TiAs (P6_3/mmc): determination of the strain along [1-100] under uniaxial stress that yields a target mean nearest-neighbour distance

This section describes a search for the strain along [1-100] under uniaxial stress that brings the mean nearest-neighbour distance of TiAs (P6_3/mmc) to 2.5623 Å, with a tolerance of 0.0008 Å. All runs use PBE in VASP. No setting other than -1.5, -1, -0.5 and 0 % can be used in a run.

The first run is made at -1 % and gives 2.5603 Å. The next setting is 0 %, since the value so far is too low and stretching a crystal usually moves its atoms apart. The run with 0 % returns 2.5680 Å. Since the results at -1 % and 0 % bracket the target, a run at -0.5 % is carried out next and yields 2.5642 Å. Neither -1 % nor -0.5 % gives a result within the tolerance, although the target of 2.5623 Å lies between their results and no setting exists between them. The nearest result is 2.5642 Å, obtained for -0.5 %. By straight-line interpolation, the target would be reached at about -0.74 %.